We determine, with MACE-MPA-0 calculations in MACE 0.3.16, the share of Al replaced by In that brings the mean nearest-neighbour distance of AlN (rock salt) to 2.281 Å within 0.020 Å. Calculations are available only at 0, 25, 50, 75 and 100 %.

At 25 %, the first run yields 2.145 Å.
This falls short of the target. A second run at 50 % is needed to find the direction, and it gives 2.206 Å.
The last two runs, joined by a straight line, point to about 81 %. At 75 %, the nearest available setting, the result is 2.289 Å.
The target value 2.281 Å is reached within the tolerance, which ends the search.